Matching a wanted effective hole mass within crystals of four elements

Among 8 crystals of four elements, one with an effective hole mass of 0.392 mₑ, within 0.060 mₑ, is sought. Calculations use PBEsol in GPAW 26.7.0, for one candidate at a time.

The band gap of each candidate is known from earlier calculations. The values are listed below.

\begin{tabular}{lr}
\hline
candidate & band gap (eV) \\
\hline
Zn2Hg3Pb3Se8 (Cmm2) & 0.298 \\
ScAl2BiO6 (R3) & 2.898 \\
NaSc2AgO4 (C2/m) & 2.285 \\
Ba2CaWS6 (I4/m) & 0.292 \\
ZrHfSi2O8 (Imm2) & 3.014 \\
Mg2TiSnO6 (R3) & 3.154 \\
GaCuSeS (I2\_12\_12\_1) & 0.409 \\
K4MgAsP (R3m) & 0.479 \\
\hline
\end{tabular}

The choice follows a trend seen in earlier results for crystals of four elements. Those with a larger band gap mostly have a larger effective hole mass. The search begins with K4MgAsP, which gives an effective hole mass of 2.105 mₑ. The result is too high. We turn to a smaller band gap and choose Ba2CaWS6 (0.292 eV). It yields 0.374 mₑ. This is the crystal that was looked for. The search took two runs.